This search looks for the share of S replaced by Se at which the lattice parameter a of TaS2 (single layer) equals 3.4221 Å, with a tolerance of 0.0060 Å. The calculations are done with PBEsol in VASP. No setting other than 0, 25, 62.5, 75 and 100 % is available for a run.

At 25 %, the starting point, the result is 3.3311 Å.

The value is below the target, but the direction of change is not yet known. At 0 %, a second run gives 3.2969 Å.

A straight line through the last two runs reaches the target at about 92 %. The nearest available setting is 100 %, which gives 3.4227 Å.

The target was 3.4221 Å. This result is within the tolerance, so no further run is needed.